Which of the crystals that contain indium reaches a chosen bulk modulus

The task is to find, among 8 crystals that contain indium, a crystal with a bulk modulus of 42 GPa within 5 GPa. We use RPBE in SIESTA and treat the candidates one by one.

The following table gives, for every candidate, the formation energy known from earlier calculations.

| candidate | formation energy (eV/atom) |
|---|---|
| ScInO3 (R32) | -2.403 |
| Sc3InN4 (P4/mmm) | -1.360 |
| In7Au4Bi (Amm2) | -0.154 |
| GaInCu2O4 (P-3m1) | -1.113 |
| AlInBi2 (Pmmm) | 0.157 |
| Sr3In (Fm-3m) | -0.247 |
| AlGaInP3 (P3m1) | -0.407 |
| Li3GaIn (R3m) | -0.293 |

The choice of the next candidate follows a trend seen in earlier results for crystals that contain indium: a higher formation energy mostly comes with a lower bulk modulus. For ScInO3, our first candidate, the calculation yields 147 GPa. Too high a value calls for a higher formation energy. With -1.113 eV/atom, GaInCu2O4 fits, and its calculation yields 111 GPa. We are above the target and move to In7Au4Bi, whose formation energy of -0.154 eV/atom is higher. This gives 49 GPa. The value lies above the target. We therefore choose AlInBi2, with a higher formation energy of 0.157 eV/atom, and obtain 42 GPa. The result meets the target of 42 GPa, so this crystal is the one sought.